## Which of the crystals that contain lanthanum has the mean nearest-neighbour distance we want

The task is to find, among 11 crystals that contain lanthanum, a crystal with a mean nearest-neighbour distance of 2.34 Å, to within 0.04 Å, calculating one candidate at a time with RPBE in GPAW. To guide the choice, this is the mean atomic mass of every candidate, already known:

| candidate | structure | mean atomic mass (u) |
|---|---|---|
| LaIrSi3 | I4mm | 83.1 |
| LaTaP2Cl2 | R-3m | 75.5 |
| LaPb3 | Cu3Au type | 190.1 |
| LaLuAl2O6 | Fm-3m | 46.4 |
| Sr3LaSi8 | R32 | 52.2 |
| LaIn3 | Cu3Au type | 120.8 |
| LaAl4 | I4/mmm | 49.4 |
| LaPd3 | Cu3Au type | 114.5 |
| LaNi2Sn2 | I4/mmm | 98.7 |
| LaYO3 | P3m1 | 55.2 |
| LaBi | rock salt | 173.9 |

Earlier results for crystals that contain lanthanum show that a higher mean atomic mass mostly goes with a larger mean nearest-neighbour distance, and we use that to pick the next candidate.

1. The first calculation is for LaTaP2Cl2, and the result is 2.63 Å.
2. The value lies above the target. A crystal with a lower mean atomic mass should help, so LaLuAl2O6 (46.4 u) is next, giving 2.05 Å.
3. Following a straight line through the last two results lands at a mean atomic mass near 61.0 u. LaYO3, at 55.2 u, is the nearest remaining match, and it gives 2.35 Å.

With that result, close to 2.34 Å, this crystal is the one the search was looking for.